**A wanted surface energy among films that contain silver**

The search covers 8 films that contain silver and looks for a surface energy of 3.0 J/m² ± 0.1 J/m². Each candidate gets its own LDA calculation in the unnamed code.

Earlier calculations supply the mean nearest-neighbour distances listed here for all candidates.

| candidate | crystal structure | film | mean nearest-neighbour distance (Å) |
|---|---|---|---|
| LiAg2(001) | P2/m | 13.5 Å | 2.730 |
| Cu2AgSn(010) | P2_1/m | 8.7 Å | 2.584 |
| Al5Ag(001) | P2/m | 20.8 Å | 2.778 |
| Ti2InAg(110) | P4mm | 7.0 Å | 2.727 |
| Ti2Ag(001) | I4/mmm | 6.0 Å | 2.800 |
| Ag2O(111) | Pn-3m | 10.7 Å | 2.010 |
| AlAgTe2(110) | I-42d | 6.6 Å | 2.593 |
| TiAg(100) | P4/nmm | 5.7 Å | 2.679 |

Earlier results on films that contain silver guide the selection. Where the mean nearest-neighbour distance is larger, the surface energy is mostly higher as well. The candidate Ag2O(111) goes first and gives 0.7 J/m². That is too low, so the next candidate has a larger mean nearest-neighbour distance: Ti2InAg(110), at 2.727 Å. It gives 1.5 J/m². The result stays under the target. The next candidate, Ti2Ag(001), has a larger mean nearest-neighbour distance (2.800 Å) and gives 3.0 J/m². This crystal is the one the search looks for, and the search ends after three runs.